For Ge (P4_32_12), the thickness of a hydrogen-capped film with (001) faces is sought that gives an ionisation energy of 5.518 eV, with a tolerance of 0.010 eV. All runs use HSE06@PBE in GPAW. Structural relaxation preceded these calculations and was done with PBEsol. The protocol allows calculations at 5.3, 7, 8.8 and 10.5 Å and at no intermediate or further settings.

Starting at 8.8 Å, the calculation yields 5.465 eV. Below target, direction unknown. Second run at 10.5 Å: 5.312 eV. The result moved away from the target, so the direction is reversed and 7 Å is tried, yielding 5.513 eV. The value is within the tolerance, which ends the search after three runs.